In this example we wanted to know at which biaxial strain in the (110) plane the strain normal to the plane of Sc3TiN4 (Pm-3m) reached -0.588 %, within 0.070 %. We answered this with PET-OMAD-S calculations in UPET 0.3.1. We could only run calculations at -1.5, -0.75, +0.75 and +1.5 %, so we limited the search to these settings.

Our first run was at -0.75 %. It gave 0.365 %.

We were too high at this stage. Since a crystal that is stretched in a plane usually gets thinner across it, we moved to +1.5 %, on the side that should correct this. That run gave -0.633 %. This was within the tolerance, so the search stopped here.